Among 13 crystals of space group R3m that contain nitrogen, we are looking for one with an elastic constant C33 of 407 GPa, within 20 GPa. We compute the elastic constant C33 for one crystal after another, using PET-MAD-S 1.6 in UPET. Earlier calculations give us the volume per atom of every candidate, as listed here:

```
candidate,volume per atom (Å³)
AlIn4N5,14.5
AlGa4As4N,20.2
Ti4TaC2N3,10.0
AlB4N5,6.8
MgSnN2,14.1
Sc2AlInN4,10.8
GaInSbN,21.7
HfMoCN,11.1
TiNbN2,12.6
ScAl2GaN4,9.3
HfTi3CN3,10.3
GaBAsN,12.7
Ga3In2As4N,22.3
```

Earlier results give a useful rule for crystals of space group R3m that contain nitrogen: where the volume per atom is larger, the elastic constant C33 is mostly lower. We let this guide the choice. The first candidate is AlB4N5, which gives 876 GPa. Too high. AlGa4As4N, whose volume per atom is 20.2 Å³, is larger in volume per atom and gives 176 GPa. A straight line through the last two results puts the target at a volume per atom of about 15.8 Å³. Of the crystals left, AlIn4N5 comes closest with 14.5 Å³, and it gives 298 GPa. If we draw a straight line through the last two points, the target sits near a volume per atom of 9.4 Å³. The nearest remaining candidate is ScAl2GaN4, at 9.3 Å³, which gives 563 GPa. From the last two results, a straight line says we need a volume per atom of roughly 12.4 Å³. Among the remaining crystals, TiNbN2 is nearest with 12.6 Å³. Its result is 333 GPa. Linearly, the last two results point to a volume per atom near 11.5 Å³. The closest candidate still open is HfMoCN at 11.1 Å³, which gives 413 GPa. So this crystal is the one we wanted, and we are done.